We want the number of layers at which WS2 (P6_3/mmc) has a minimum direct gap of 1.957 eV. A tolerance of 0.004 eV is allowed. The runs use LDA in SIESTA. The setting is limited to a fixed set. It can take 1, 2, 3 and 4 layers, and nothing in between.

At 4 layers, the first run gives 1.944 eV. As the first run was made at an end of the range and fell short, there is just one direction left to explore. Trying 2 layers gives 1.983 eV.

So the answer lies between 2 layers and 4 layers. Next we try 3 layers. Result: 1.955 eV. Close enough. The search stops after three runs.